Which of these 11 crystals that contain tellurium reaches a maximum lasting d-shell moment of 2.1 μB (within 0.1 μB)? We check one candidate after another with PBEsol+DMFT calculations in w2dynamics 1.1.5 on the bands of Quantum ESPRESSO 7.5. The crystal structures had been relaxed with r2SCAN+D3(BJ) before these calculations. The DMFT results are for the paramagnetic state at 600 K.

The table below lists the maximum instantaneous d-shell moment for each candidate, as found in earlier calculations.

| candidate | structure | max. instantaneous moment of a d shell (μB) |
|---|---|---|
| MoTe2 | P2_1/m | 1.8 |
| HfTiVTe2S4 | Cm | 2.5 |
| VTe2 | P6_3/mmc | 2.0 |
| PdTe2 | CdI2 type | 0.8 |
| HfNb2Te6 | P-31m | 1.8 |
| TiPtTe4 | P2/m | 1.5 |
| Hf2NbTe6 | P-31m | 1.8 |
| TiTeSe | P2_1/m | 1.5 |
| Hf3TiTe8 | R-3m | 1.5 |
| VPtTe4 | P2/m | 2.5 |
| TiTe2 | CdI2 type | 1.5 |

For crystals that contain tellurium, earlier results suggest that the maximum instantaneous d-shell moment and the maximum lasting d-shell moment tend to rise together: a larger maximum instantaneous d-shell moment mostly means a larger maximum lasting d-shell moment. That guides which candidate to try.

1. We start with VTe2, which gives 0.8 μB.
2. That is too low. The next candidate, HfTiVTe2S4, has a larger maximum instantaneous d-shell moment (2.5 μB) and gives 2.1 μB.

This is close enough to the target of 2.1 μB, so the search ends with this crystal after two runs.